The question was at which biaxial strain in the (0001) plane the in-plane stress of MgZnSn2O6 (R3) reaches −3.77 GPa, to within 0.70 GPa. I've tried to answer it with PBEsol calculations in VASP. The set-up only allows runs at -2, -1, +1 and +2 %, so I can't check any intermediate values.

Starting at +1 %, I obtained 3.43 GPa.

Because more stretching needs more tensile stress, a value that is too high tells you which side of the range to search. I therefore went to −1 % and got −3.59 GPa. That falls within the tolerance, so no further runs were needed.